**Search over pressure for a chosen mean nearest-neighbour distance in ZnGeO3 (R-3)**

The mean nearest-neighbour distance of ZnGeO3 (R-3) is to be brought to 1.898 Å (tolerance 0.001 Å) by varying the pressure. Each run uses PET-OMAD-S in UPET. Settings that can be run are limited to 0, 1.5, 3 and 4.5 GPa.

Starting at 0 GPa, the result is 1.902 Å. Value too high at this point. Because pressure usually brings the atoms closer together, the correction points toward 3 GPa. Run at 3 GPa: 1.893 Å. A straight line through the last two runs reaches the target at about 1.3 GPa. Nearest available setting 1.5 GPa: 1.898 Å. The target was 1.898 Å, and this result is within tolerance. Done.

Below is a list of each run from first to last.

| pressure (GPa) | mean nearest-neighbour distance (Å) |
|---|---|
| 0 | 1.902 |
| 3 | 1.893 |
| 1.5 | 1.898 |